For AlN (wurtzite), we look for the biaxial strain in the (0001) plane that brings the band gap to 3.91 eV, within 0.04 eV. Each run uses WC in FLEUR. The structures we start from come out of an earlier relaxation with PBEsol, not with the method used here. Here the calculations cover -2, -1, 0, +1 and +2 % and no other settings.

The first run, at 0 %, gives 4.12 eV. That lands above the target. To see which way to go, we run a second time at +2 % and get 3.71 eV. A straight line through the last two runs hits the target at about +1.0 %. The nearest setting we can use is +1 %, and it gives 3.91 eV. We now hit 3.91 eV within the tolerance, which finishes the search after three runs.